Which biaxial strain in its plane gives the wanted minimum direct gap for GeS (single layer)

For GeS (single layer), I need the biaxial strain in its plane that brings the minimum direct gap to 1.309 eV, within 0.010 eV. The runs use PBEsol in VASP 6.6.1. Only -1.2, 0, +1.2 and +2.4 % can be computed, so I stay with those.

The first run, at 0 %, gives 1.390 eV.

Too high, direction unknown. I try -1.2 % and get 1.315 eV. That meets the target of 1.309 eV, and I end the search.